## The biaxial strain in the (001) plane that gives RuGe2 (Cmce) a chosen volume per atom

The target is a volume per atom of 15.84 Å³ for RuGe2 (Cmce), within 0.02 Å³. The setting to vary is biaxial strain in the (001) plane. Each run uses PBEsol in Quantum ESPRESSO. The settings at which a calculation may be performed are restricted to -2, -1, 0, +1 and +2 %.

The first result is 15.90 Å³. It comes from the run at −1 %.

So far the result was too high. It is known that stretching a crystal usually gives it more volume. That pointed to −2 % as the next setting. The run gave 15.84 Å³.

The target is met within the tolerance. That ends the search after two runs.